Reaching a chosen density in MnFe5Ge2Sn2 (Cm) by adjusting strain along [100] under uniaxial stress

Calculations with MACE-MPA-0 in MACE are used to determine the strain along [100] under uniaxial stress at which the density of MnFe5Ge2Sn2 (Cm) comes to 7.817 g/cm³, within a tolerance of 0.006 g/cm³. Runs can be made at 0, +1, +2 and +3 %, but not at values in between or beyond these.

A first calculation at 0 % returns 7.896 g/cm³. The result up to this point is too high. It is known that stretching a crystal usually lowers its density, so the setting has to be shifted accordingly, and with +2 % the calculation gives 7.817 g/cm³. That is within the tolerance around the target of 7.817 g/cm³, which brings the search to an end.